The following runs, performed with r2SCAN in the unnamed code, seek the strain along [001] under uniaxial stress that brings the maximum zone-centre phonon frequency without LO shift of In4CuAg (I422) to 183.6 cm⁻¹, with a tolerance of 1.0 cm⁻¹. Calculations are available only at the following settings: 0, +1, +2 and +3 %.

Starting at +3 %, the value obtained is 164.7 cm⁻¹.
At the extreme setting used first, the value was too low. This leaves only the settings on one side to be tried. The run at +2 % gives 170.1 cm⁻¹.
Linear estimation from the two latest results suggests a setting of about −0.5 %. The nearest one available, 0 %, returns 184.1 cm⁻¹.
This value meets the target of 183.6 cm⁻¹ within the tolerance, which concludes the search.